Which biaxial strain in the (100) plane brings the density of SnO (Pmn2_1) to 5.830 g/cm³, within 0.008 g/cm³? r2SCAN+D3(BJ) calculations in GPAW give the answer. The only available settings are -1.5, -1, -0.5 and 0 %.

A first run at 0 % yields 5.776 g/cm³.

Stretching a crystal usually lowers its density. With the current value too low, the next setting is -0.5 %, which yields 5.830 g/cm³. This meets the target of 5.830 g/cm³ within tolerance, and no further runs are needed.